Which of 11 crystals that contain tin has a band gap of 3.27 eV within 0.10 eV? Band gap is calculated one candidate at a time with r2SCAN in VASP 6.6.1.

Below are the volumes per atom of all candidates, as calculated earlier.

| candidate | volume per atom (Å³) |
|---|---|
| Fe2Sn3Pb (Fmm2) | 20.3 |
| Cd2SnS3 (P2_1/m) | 21.7 |
| Si3GeSnC3 (Pm) | 14.0 |
| Zr3Ge4Sn (P-43m) | 29.2 |
| AgAuSn8 (C222) | 25.6 |
| NaSnN (P6_3mc) | 17.4 |
| K2SnI6 (P2_1/c) | 42.6 |
| Ca3Sn2O7 (Cmcm) | 13.2 |
| ZrWSn2Se4S4 (P2) | 25.2 |
| SiGe2Sn3O12 (P2) | 16.0 |
| BaSr3Sn2O8 (Cm) | 15.3 |

Earlier results for crystals that contain tin show that a larger volume per atom mostly goes with a smaller band gap. This guides the choice of candidates.

First candidate: AgAuSn8, 0.00 eV. Below the target, so a smaller volume per atom is tried next. Ca3Sn2O7, at 13.2 Å³, gives 3.29 eV. This crystal is the one looked for, and the search ends here.